This search goes through 8 crystals of space group P3m1 that contain tellurium to find one with a maximum zone-centre phonon frequency without LO shift of 168.3 cm⁻¹, within 6.0 cm⁻¹. Candidates are calculated one by one with PBE+D3, using CP2K 2026.2. Earlier calculations give the volume per atom of each candidate, as listed below.

<table>
<tr><th>candidate</th><th>volume per atom (Å³)</th></tr>
<tr><td>Hg3TeSeS</td><td>30.17</td></tr>
<tr><td>Cd2TeS</td><td>30.24</td></tr>
<tr><td>ZnPbTe2</td><td>36.68</td></tr>
<tr><td>Sn2TeSeS2</td><td>26.32</td></tr>
<tr><td>CdPbTe2</td><td>40.54</td></tr>
<tr><td>Al4TeSeS2</td><td>24.88</td></tr>
<tr><td>HgPbTe2</td><td>40.94</td></tr>
<tr><td>Cd2Hg2TeS3</td><td>28.07</td></tr>
</table>

For crystals of space group P3m1 that contain tellurium, earlier results give a useful rule: when the volume per atom is larger, the maximum zone-centre phonon frequency without LO shift is mostly lower. The choice below follows this rule.

1. The first candidate is CdPbTe2. Its maximum zone-centre phonon frequency without LO shift comes out as 145.5 cm⁻¹.
2. To raise the result, we choose a smaller volume per atom. The candidate ZnPbTe2 (36.68 Å³) gives 167.5 cm⁻¹.

This matches the target of 168.3 cm⁻¹ within the tolerance, so this crystal is the one we are looking for.